### Screening crystals that contain gallium by formation energy

The aim is to find, among 10 crystals that contain gallium, a crystal whose formation energy is −3.0676 eV/atom within 0.1000 eV/atom. We use MACE-MPA-0+D3(BJ) in MACE 0.3.16 and calculate one candidate at a time. For each candidate the volume per atom is already known from earlier calculations:

```json
[
  {"candidate": "GaInN2", "structure": "R-3m", "volume per atom (Å³)": 11.0},
  {"candidate": "Lu3GaO6", "structure": "R3", "volume per atom (Å³)": 12.4},
  {"candidate": "Al2GaIn9Se12", "structure": "P31m", "volume per atom (Å³)": 28.9},
  {"candidate": "GaInTeSe", "structure": "P-6m2", "volume per atom (Å³)": 29.6},
  {"candidate": "AlGaIn2Se6", "structure": "P-6m2", "volume per atom (Å³)": 24.4},
  {"candidate": "YAl2GaO6", "structure": "R3", "volume per atom (Å³)": 10.1},
  {"candidate": "ScGa3O6", "structure": "R3", "volume per atom (Å³)": 10.3},
  {"candidate": "ScGaIn2O6", "structure": "R3", "volume per atom (Å³)": 11.9},
  {"candidate": "Li4Ga3InSe8", "structure": "R3m", "volume per atom (Å³)": 23.5},
  {"candidate": "Ga9In3TeSe2S9", "structure": "P31m", "volume per atom (Å³)": 24.5}
]
```

Earlier results for crystals that contain gallium show that those with a larger volume per atom mostly have a higher formation energy. This guides the choice of candidates.

We start with GaInN2, which gives −0.0014 eV/atom.

This is too high, so we go to a crystal with a smaller volume per atom: YAl2GaO6, whose volume per atom is 10.1 Å³. It gives −3.0040 eV/atom.

This crystal meets the target of −3.0676 eV/atom, so the search stops after two runs.